The aim is to find the pressure at which Ge2Sb2Te3SeS (Cm) has a lattice parameter a of 12.827 Å, within 0.040 Å. The lattice parameter a is calculated with PET-MAD-S 1.6 in UPET. The available settings are limited to 0, 2, 4 and 8 GPa.

The first run, at 0 GPa, gives 13.404 Å.

The value so far is too high. Since pressure usually shortens the lattice parameters, the next setting is 2 GPa, which gives 13.057 Å.

A linear estimate from the last two runs places the target near 3.3 GPa. The closest setting that can be run is 4 GPa, and it gives 12.849 Å.

The result lies within the tolerance, so the search stops here.